To identify, among 8 films that contain sulfur, a crystal with an electron affinity of 4.2 eV to within 0.1 eV, LDA calculations in CP2K 2026.2 are carried out for one candidate after another. The calculations start from structures that had been relaxed with HSE06. The band gap of every candidate is already known from previous calculations. The values are as follows.

| candidate | crystal structure | film | band gap (eV) |
|---|---|---|---|
| Cd3Hg2SeS4(100) | I-4m2 | 6.3 Å | 1.0 |
| Mg2CdSeS2(100) | Cmc2_1 | 18.5 Å | 2.2 |
| Bi2SO2(100) | Pnnm | 5.7 Å | 1.2 |
| AlAgHg2S4(100) | I-42m | 5.8 Å | 1.9 |
| Zn2Cd3Te3S2(11-20) | R3m | 4.3 Å | 2.2 |
| Ag2SnSeS2(100) | Cmc2_1 | 18.3 Å | 0.5 |
| YS2(010) | C2/m | 8.5 Å | 1.7 |
| Zn3HgS4(11-20) | P3m1 | 5.8 Å | 2.0 |

The choice is guided by earlier results for films that contain sulfur, in which the electron affinity is mostly smaller where the band gap is larger.

We begin with Zn2Cd3Te3S2(11-20), which gives 3.6 eV.

To raise the result, a candidate with a smaller band gap is needed, and Bi2SO2(100) (1.2 eV) is calculated next, giving 4.3 eV.

The target of 4.2 eV is matched to within the tolerance, and the search among the crystals stops here.